Finding the biaxial strain in the (001) plane that gives NbWSe2S2 (Pm) a target mean nearest-neighbour distance

At which biaxial strain in the (001) plane does the mean nearest-neighbour distance of NbWSe2S2 (Pm) reach 2.4800 Å, within 0.0007 Å? This is answered here by calculations with rev-vdW-DF2 in VASP. For reference, the available settings are -0.8, 0, +0.8 and +1.6 %, and no others.

Starting at 0 %, the calculation gives 2.4853 Å.

So far the result is too high, and stretching a crystal usually moves its atoms apart. The search therefore continues with -0.8 %, and the value becomes 2.4805 Å.

The result meets the target within the tolerance, which ends the search after two runs.